**Looking for the right formation energy among crystals that contain gallium**

Which of 11 crystals that contain gallium has a formation energy of -0.3374 eV/atom, within 0.0200 eV/atom? We calculate the formation energy with SevenNet-0 in SevenNet, one candidate at a time.

From earlier calculations we already know the volume per atom of every candidate. Here they are:

| candidate | volume per atom (Å³) |
|---|---|
| GaBSb2 (R3m) | 22.945 |
| GaMo4P2C (P-3m1) | 14.187 |
| AlGaTe3 (C2/m) | 30.016 |
| Ga5InAs5P (P1) | 24.091 |
| GaAlN2 (P3m1) | 11.162 |
| GaInSbAs (Pmn2_1) | 29.533 |
| GaInSbP (P3m1) | 28.104 |
| Al2Ga5Sb4As3 (R3m) | 27.265 |
| AlGa4N5 (Imm2) | 11.505 |
| Ga3SbAs2 (P3m1) | 25.678 |
| Ga4Ni3 (C2/m) | 14.510 |

Earlier results for crystals that contain gallium show that those with a larger volume per atom mostly have a higher formation energy. We use this to guide the choice.

First we calculate GaInSbP and obtain -0.1313 eV/atom. Since we are above the target, we move to a smaller volume per atom and try GaBSb2, with a volume per atom of 22.945 Å³. This gives 0.2629 eV/atom. Unexpectedly, GaBSb2 lands further from the target than before. The volume per atom alone does not decide the result. We keep searching. Since we are above the target, we move to a smaller volume per atom and try GaAlN2, with a volume per atom of 11.162 Å³. This gives -0.9888 eV/atom. That is too low, so the next candidate should have a larger volume per atom: Ga4Ni3, with 14.510 Å³. It gives -0.3448 eV/atom. This lies within the tolerance of the target, so we have found our crystal.